### Which biaxial strain in the (010) plane brings the volume per atom of CoPt3Si3Ge (Pm) to a set value?

You vary the biaxial strain in the (010) plane for CoPt3Si3Ge (Pm) until its volume per atom comes to 14.51 Å³ within 0.02 Å³. The calculations run in VASP with r2SCAN. Only the settings -2.4, -1.6, -0.8 and 0 % are available for runs.

You start at −2.4 % and obtain 14.19 Å³.

So far the result is too low. We know that stretching a crystal usually gives it more volume. This tells us which side to search, and the next run uses −1.6 %, which gives 14.29 Å³.

From a linear estimate, the target lies at about +0.16 %. You run the nearest setting, 0 %, which gives 14.50 Å³.

The value is within the tolerance, and the search ends after three runs.

Here are all the runs so far, listed in the order in which they were done.

| strain (%) | volume per atom (Å³) |
|---|---|
| −2.4 | 14.19 |
| −1.6 | 14.29 |
| 0 | 14.50 |